## Target band gap of AlAgHg2S4 (I-42m): scan over thickness of a film with (100) faces

The question was at which thickness of a film with (100) faces the band gap of AlAgHg2S4 (I-42m) would come to 3.1 eV, with a tolerance of 0.1 eV. Calculations with HSE06 in the unnamed code were used to answer it. Only the settings 5.8, 8.6, 11.5 and 14.4 Å were accessible to the calculations.

We started at 14.4 Å, which gave 2.0 eV. The opening run sat at one end of the range of settings, and its result was too low. That left settings on one side only, and the run at 8.6 Å that followed gave 2.5 eV. The result improved but still missed the target, so the search moved further, to 5.8 Å, giving 3.1 eV. This was close enough to the target, and we stopped the search at that point.